We have 15 crystals that contain zirconium and want one with a mean nearest-neighbour distance of 2.1992 Å, give or take 0.0100 Å. The mean nearest-neighbour distance is calculated with PW91, using SIESTA, for one crystal at a time.

For every candidate we already know the mean atomic mass, as the following table shows.

```
candidate,mean atomic mass (u)
ZrHfCN (R3m),73.9
Ba3ZrHf2O9 (P-3m1),66.9
Zr2TiN3 (P2/m),45.4
Zr4AlN3 (P6_3/mmc),54.2
ZrHf2CN2 (Imm2),81.4
ZrSiO4 (F-43m),30.6
Zr5TaC4 (P3m1),68.5
ZrTiN2 (P-6m2),41.8
BaZrAl2O6 (P4/mmm),37.9
LiZrPt2 (Heusler),122.1
ZrTi7N4 (Cm),40.2
Ba2ZrPbO6 (P4/mmm),66.9
ZrSnPb2O6 (R3m),72.0
Zr3Hf3N4 (Cm),86.5
Ba2ZrSnO6 (P4/mmm),58.1
```

Earlier results for crystals that contain zirconium suggest a trend: a higher mean atomic mass usually comes with a larger mean nearest-neighbour distance. The choice of candidates follows this trend.

1. The search starts at ZrHfCN, and the mean nearest-neighbour distance we obtain is 2.3060 Å.
2. To bring the result down, we pick a crystal with a lower mean atomic mass, namely Ba3ZrHf2O9 at 66.9 u. The calculation gives 2.2762 Å.
3. A linear estimate from the last two results points to a mean atomic mass near 48.8 u. The closest remaining candidate is Zr2TiN3 (45.4 u), which gives 2.2170 Å.
4. Drawing a straight line through the two latest results, we expect the target at a mean atomic mass of about 38.9 u. We take BaZrAl2O6, at 37.9 u, and obtain 2.0186 Å.
5. A straight line through the last two results puts the target at a mean atomic mass of about 44.7 u. Of the candidates left, ZrTiN2 comes nearest, with 41.8 u, and it gives 2.2033 Å.

That is within the tolerance, so this crystal is the one we wanted.